The task is to find the share of Zr replaced by Sn at which Zr2Si2SO7 (Cm) has an effective electron mass of 0.54 mₑ, within 0.06 mₑ. Calculations with SCAN in VASP 6.6.1 provide the answer. All calculations use geometries relaxed beforehand with r2SCAN. For this task, you pick your runs from 0, 25, 50, 75 and 100 % and from nothing else.

At 25 %, the first calculation yields 0.82 mₑ. That is too high, and one run does not show which way to go, so the second run uses 50 %. It gives 0.57 mₑ. That meets the target within the tolerance. The search ends here, after two runs.